I want to find, among 10 crystals that contain carbon, one with a shear modulus of 46.97 GPa, within 6.00 GPa. I compute the candidates one after another with PET-OMAD-S in UPET 0.3.1. The table below lists the volume per atom of each candidate, taken from earlier calculations.

```
candidate  structure  volume per atom (Å³)
TiMo3C4         C2/m                 10.07
V2W2BC3           Cm                  9.32
Ti3CN2         P-3m1                  9.47
Si2SnC          Pmm2                 17.38
ZrNb3CN3        Amm2                 11.01
Sc2GaC2       I4/mmm                 13.41
Si4SnC5         P3m1                 11.40
B3P2C6N           P1                  7.42
SiPb2C            Cm                 21.35
Si5Ge4C          R3m                 18.84
```

In earlier results for crystals that contain carbon, the ones with a larger volume per atom have mostly shown a lower shear modulus. This guides which candidate I try next.

I begin with B3P2C6N and obtain a shear modulus of 281.39 GPa.

Too high. The next candidate has a larger volume per atom: SiPb2C (21.35 Å³). The result is 14.88 GPa.

I estimate with a straight line through the last two results that the target lies at a volume per atom of about 19.67 Å³. The nearest remaining candidate, Si5Ge4C (18.84 Å³), gives 48.01 GPa.

This crystal is the one I was looking for, so the search ends here.